Looking through crystals that contain oxygen for a given maximum zone-centre phonon frequency without LO shift

I am looking for a crystal among 14 crystals that contain oxygen whose maximum zone-centre phonon frequency without LO shift is 1079.85 cm⁻¹, within 20.00 cm⁻¹. Each candidate is calculated in turn with PBEsol in VASP. Earlier calculations provide the mean nearest-neighbour distance for all candidates, listed here.

\begin{tabular}{lrr}
\hline
candidate & structure & mean nearest-neighbour distance (Å) \\
\hline
Zn3CdO4 & Amm2 & 1.983 \\
Mg2GeSnO6 & R3 & 1.955 \\
RbClO4 & P4\_2/nmc & 1.726 \\
ZnTeO4 & F-43m & 1.829 \\
SrMg2CO & P3m1 & 2.316 \\
TaBO4 & I4\_1/amd & 1.567 \\
ZnSO4 & I-4 & 1.560 \\
Li2TiSiO5 & P4/nmm & 1.745 \\
LuMgAlO4 & I4mm & 1.855 \\
MgHg2O3 & P3m1 & 2.079 \\
GeO2 & Pbcn & 1.875 \\
ZrSiO4 & Cmmm & 1.853 \\
GaBiTeO6 & P312 & 1.998 \\
HfAl2PbO6 & P4/mmm & 1.979 \\
\hline
\end{tabular}

Among crystals that contain oxygen, the mean nearest-neighbour distance and the maximum zone-centre phonon frequency without LO shift have mostly moved in opposite directions in earlier results: where the mean nearest-neighbour distance is larger, the maximum zone-centre phonon frequency without LO shift is usually lower. The search uses this as a guide.

1. The calculation for HfAl2PbO6, the first candidate, gives 857.24 cm⁻¹.
2. The result is below the target. I turn to a crystal with a smaller mean nearest-neighbour distance, Li2TiSiO5 (1.745 Å), which gives 986.97 cm⁻¹.
3. A linear estimate from the last two results gives a mean nearest-neighbour distance of about 1.577 Å. The closest remaining candidate is TaBO4 (1.567 Å). Its result is 986.99 cm⁻¹.
4. Too low, so I pick ZnSO4, whose mean nearest-neighbour distance is smaller at 1.560 Å. Its result is 1063.95 cm⁻¹.

This is the crystal that was looked for, so the search ends here.